Goal: find which of 12 crystals that contain aluminium has an effective electron mass of 1.071 mₑ, within 0.040 mₑ. The effective electron mass is calculated for one candidate at a time with TPSS in VASP 6.6.1. Structures were relaxed beforehand with r2SCAN. Each candidate and its band gap, computed earlier:

```
candidate	band gap (eV)
Al5Ga3Sb7As (P1)	0.435
AlBiO3 (cubic perovskite)	1.643
Al2Ga3Sb5 (C2)	0.742
TiAl2PbO6 (R32)	0.816
AlBO3 (R-3c)	6.072
Al5InSb5As (Pm)	0.853
Sc2Al3InN6 (Cm)	1.811
La2LuAlO6 (C2/m)	3.896
La3Al4BiO12 (Im-3m)	3.932
YSc4AlIn2N8 (C2/m)	1.188
Al8SbAs4PN2 (Fmm2)	0.558
Al5InSb5As (Cm)	0.744
```

Among crystals that contain aluminium, a larger band gap has mostly gone with a larger effective electron mass in earlier results, so that guides which candidate to try.

First candidate: Al5Ga3Sb7As, with an effective electron mass of 0.053 mₑ.

Since the value is too low, La3Al4BiO12 is tried next for its larger band gap of 3.932 eV. It gives 1.082 mₑ.

That matches the target of 1.071 mₑ within the tolerance. Search done after two runs.